The target is a film height of 6.558 Å for WMoO6 (single layer), within 0.010 Å. We calculate with PBE in VASP to locate the biaxial strain in its plane that gives it. Runs are available at -1.5, -0.75, 0, +0.75 and +1.5 % and at no other setting.

A first calculation at 0 % gives 6.417 Å. Since the value falls short of the target and one run gives no direction, we add a run at +1.5 %. It returns 6.303 Å.

Drawing a straight line through the last two results places the target near -1.86 %. We take -1.5 %, the nearest setting we can use, and obtain 6.559 Å. This falls inside the tolerance, and no further run is needed.